## Solution: choosing the biaxial strain in the (100) plane that gives HfTiO4 (Pmc2_1) its wanted effective hole mass

Question: which biaxial strain in the (100) plane gives HfTiO4 (Pmc2_1) an effective hole mass of 3.406 mₑ, within 0.030 mₑ? It is answered by runs with r2SCAN+D3(BJ)-ATM in the unnamed plane-wave code. All structures come from an earlier relaxation with r2SCAN, a different method. At settings other than -1.5, -0.75, 0, +0.75 and +1.5 %, no runs are possible.

The first run, at 0 %, gives 3.739 mₑ. One run cannot tell which way lowers the value, so the next is at +1.5 %. It gives 3.411 mₑ. That result is close enough to the target of 3.406 mₑ, and the search stops after two runs.